Electron affinity of SiGe3 (P6_3mc) as a function of thickness of a hydrogen-capped film with (10-10) faces

Target for SiGe3 (P6_3mc): electron affinity of 3.547 eV, tolerance 0.030 eV. The setting varied is thickness of a hydrogen-capped film with (10-10) faces. Calculations use PBEsol in GPAW 26.7.0. The available settings are 3.4, 6.9, 10.3 and 13.7 Å, and no others can be run.

Run 1: 10.3 Å, result 3.688 eV.

The value is above target. To find the direction, a second run at 6.9 Å gives 3.547 eV. This is within tolerance of the target, so the search ends.